The pressure at which the volume per atom of InSb (zinc blende) equals 28.75 Å³, to within 0.70 Å³, is found by calculations in the unnamed code with r2SCAN. The calculations are restricted to the settings 0, 1.5, 3, 15 and 75 GPa.

A first calculation at 0 GPa returns 35.22 Å³. The last result is too high, and pressure lowers the volume per atom. Accordingly, 3 GPa is tried next. It yields 33.18 Å³.

A line through the last two points meets the target at about 9.5 GPa. The run at 15 GPa, the nearest setting, yields 28.57 Å³. The tolerance is met, so no further run is needed.

The runs described above are listed below in the order in which they were made.

| pressure (GPa) | volume per atom (Å³) |
|---|---|
| 0 | 35.22 |
| 3 | 33.18 |
| 15 | 28.57 |